# Screening crystals of space group Cm by maximum zone-centre phonon frequency without LO shift

The search covers 11 crystals of space group Cm and seeks a maximum zone-centre phonon frequency without LO shift of 405.3 cm⁻¹, within 30.0 cm⁻¹. Each step is one PBEsol calculation in the unnamed plane-wave code.

Earlier calculations give the bulk modulus of each candidate:

| candidate | bulk modulus (GPa) |
|---|---|
| TaNbSb2 | 144.2 |
| AlIn2BiAs2 | 51.3 |
| SiGe3Sn2N8 | 214.5 |
| Y2ScInN4 | 174.8 |
| TaAl2SbO8 | 181.3 |
| CaCu2SnSe3S | 56.7 |
| AlIn2SbAs2 | 54.6 |
| Cu2HgSnTeSeS2 | 63.9 |
| Ti3SeS2 | 146.7 |
| B6AsN5 | 295.7 |
| AlGaIn2AsP3 | 72.2 |

Earlier results for crystals of space group Cm show that those with a higher bulk modulus mostly have a higher maximum zone-centre phonon frequency without LO shift. This guides the choice.

AlIn2SbAs2 is calculated first and gives 336.9 cm⁻¹. The value falls short of the target, so the choice moves to a higher bulk modulus. AlGaIn2AsP3 (72.2 GPa) gives 420.2 cm⁻¹. This is the crystal sought, and the search stops here after two runs.